For Ti3Se2O4 (C2), the biaxial strain in the (001) plane was sought at which the calculated volume per atom equals 26.1 Å³ within 0.1 Å³. All runs used PET-OMat-S in UPET. At -3, -1.5, 0, +1.5 and +3 %, and at no other setting, runs could be performed.

The search begins at +1.5 %, where the result is 25.8 Å³.
Given that stretching a crystal usually gives it more volume, and that the value so far is too low, the next setting is +3 %. It gives 26.1 Å³.
Since this is within the tolerance, no further runs are needed, and the search is complete after two runs.